We seek the share of Se replaced by S at which WMoSe4 (single layer) has a mean nearest-neighbour distance of 2.43 Å, to within 0.01 Å. The mean nearest-neighbour distance is calculated with PBE using VASP 6.6.1. Consider only 0, 25, 50, 75 and 100 %, since runs at any other setting are not possible here.

The run at 25 % returns 2.48 Å.

Since the value is too high and one run does not fix the direction, a second point is taken at 75 %. It gives 2.43 Å. Since this agrees with the target 2.43 Å within the tolerance, the search stops here.